# Finding the biaxial strain in its plane that gives GeSe (single layer) a chosen film height

We want to find the biaxial strain in its plane at which GeSe (single layer) has a film height of 2.640 Å, with a tolerance of 0.008 Å. To do this, we run PBE calculations in GPAW 26.7.0 at several settings. The available settings are -3, -1.5, 0, +1.5 and +3 %. Any answer therefore has to be one of these values.

To start, we try 0 %, which gives 2.616 Å. We are below the target. To learn which way to go, we need a second run, and at -3 % it gives 2.693 Å. From a linear estimate based on the last two runs, about -0.9 % should reach the target. The closest setting available is -1.5 %, giving 2.655 Å. We were not able to reach the target within the tolerance. It lies between the results for -1.5 % and 0 %, two neighbouring settings, and no setting exists between them. The best we can report is -1.5 %, with 2.655 Å. A linear estimate places the target of 2.640 Å at about -0.9 %.